Among 12 crystals of space group P4_2/mnm, which one has a volume per atom of 11.607 Å³, within 0.200 Å³? We calculate the volume per atom one candidate at a time with PET-OMat-S in UPET.

For every candidate the mean atomic mass is already known, and here it is:

```
candidate  mean atomic mass (u)
V2Al                         43
MgF2                         21
Nb2ZnSe6                     81
NiF2                         32
MgTa2O6                      54
SnO2                         50
SiO2                         20
PbO2                         80
ZrO2                         41
GeO2                         35
ZnF2                         34
Ta2ZnO6                      58
```

What guides the choice is a trend in earlier results for crystals of space group P4_2/mnm: where the mean atomic mass is higher, the volume per atom is mostly larger too.

The first candidate is PbO2, with a volume per atom of 14.848 Å³.

The value lies above the target. A crystal with a lower mean atomic mass should help, so Ta2ZnO6 (58 u) is next, giving 11.865 Å³.

The linear estimate from the last two results is a mean atomic mass of about 56 u. Of those left, MgTa2O6 is nearest, with 54 u, and it comes out at 11.737 Å³.

This is the one we wanted, and the search ends after three runs.